We want the pressure at which Na4IrO4 (I4/m) has a density of 4.87 g/cm³, to within 0.05 g/cm³. To find it we run PBEsol in VASP 6.6.1 at several settings. Only 0, 5, 10 and 15 GPa are available as settings for a run.

At 10 GPa the result is 5.57 g/cm³. The value so far is too high. Since pressure raises the density, the next setting to try is 0 GPa, which gives 4.90 g/cm³. This is close enough to the target of 4.87 g/cm³, and the search stops after two runs.